# Which of the crystals that contain yttrium reaches a chosen formation energy

The task is to find, among 16 crystals that contain yttrium, a crystal with a formation energy of -3.2675 eV/atom within 0.1000 eV/atom. We use PBE in VASP and treat the candidates one by one. Earlier calculations give the mean nearest-neighbour distance of each candidate, as the following table lists.

```
candidate         mean nearest-neighbour distance (Å)
YAlIn2N4 (I-4m2)                                 2.18
Y6ScInN8 (R-3m)                                  2.41
Y3ScZrHfO10 (Cm)                                 2.11
Y2Ga8Cu (P4/mmm)                                 2.79
LaYNb2O8 (C2)                                    1.97
YGaAu (P6_3/mmc)                                 2.80
YNbMn2O6 (Cc)                                    2.00
YGa2Pd (Cmmm)                                    2.66
YGe2Pb2 (P-3m1)                                  2.89
YScN2 (Cm)                                       2.31
Y2Ni3PCl (R3m)                                   2.39
Y2CoO4 (I4/mmm)                                  2.04
LaYTa2O8 (C2)                                    1.99
YSc2AlN4 (P4mm)                                  2.14
YGa3N4 (Pm-3m)                                   2.26
GdYO2 (R3m)                                      2.29
```

Among crystals that contain yttrium, a larger mean nearest-neighbour distance mostly goes with a higher formation energy, as earlier results show. The search uses this relation to choose its candidates.

The first candidate is Y2Ni3PCl, and its formation energy comes out as -0.6208 eV/atom. This result is too high, so we turn to a crystal with a smaller mean nearest-neighbour distance: LaYNb2O8, whose mean nearest-neighbour distance is 1.97 Å. It gives -3.1962 eV/atom. This crystal matches the target -3.2675 eV/atom and ends the search after two runs.